Candidates are 11 crystals that contain gallium. Want formation energy at -2.686 eV/atom, within 0.100 eV/atom. PBEsol in Quantum ESPRESSO, one at a time. Earlier calculations give the volume per atom of each candidate. They are listed below.

<table>
<tr><th>candidate</th><th>structure</th><th>volume per atom (Å³)</th></tr>
<tr><td>Al2Ga2InP5</td><td>I-4m2</td><td>21.2</td></tr>
<tr><td>ScAlGaBiO6</td><td>R3</td><td>10.8</td></tr>
<tr><td>GaIn3SbAs3</td><td>Pmm2</td><td>28.2</td></tr>
<tr><td>ScGaO3</td><td>R32</td><td>10.6</td></tr>
<tr><td>Ga3As2P</td><td>I-4m2</td><td>21.8</td></tr>
<tr><td>Al2GaInN4</td><td>I-42m</td><td>11.8</td></tr>
<tr><td>GaIn2As2P</td><td>Imm2</td><td>25.2</td></tr>
<tr><td>LaGaO3</td><td>cubic perovskite</td><td>11.5</td></tr>
<tr><td>Ga5InSb5P</td><td>Pmm2</td><td>27.9</td></tr>
<tr><td>GaAlSb2</td><td>R-3m</td><td>23.1</td></tr>
<tr><td>YAl2GaO6</td><td>R3</td><td>10.0</td></tr>
</table>

Among crystals that contain gallium, earlier results link a larger volume per atom to a higher formation energy in most cases. The choice follows this.

Began with Ga5InSb5P, which gives -0.114 eV/atom. The value is too high. With a smaller volume per atom of 11.8 Å³, Al2GaInN4 is next and gives -0.867 eV/atom. Too high. Next comes YAl2GaO6, whose volume per atom is smaller at 10.0 Å³. Its result is -2.868 eV/atom. Linear estimate: volume per atom near 10.2 Å³. Nearest remaining candidate is ScGaO3, at 10.6 Å³. Got -2.732 eV/atom. This is the one. We stop here.